Calculations with PBE in GPAW serve to find the biaxial strain in the (100) plane that brings the volume per atom of Hf2GeO6 (C222) to 22.27 Å³, to within 0.03 Å³. Calculations are available only at -2, -1, 0, +1 and +2 %, so the answer must be chosen from these settings.

In the first run, at 0 %, the value obtained is 22.59 Å³.

The value so far is too high. Since stretching a crystal usually gives it more volume, the next run uses -1 %, which gives 22.45 Å³.

A linear estimate places the target at about -2.3 %. At -2 %, the nearest available setting, the result is 22.29 Å³.

The target of 22.27 Å³ is thereby reached within the tolerance, after three runs in total.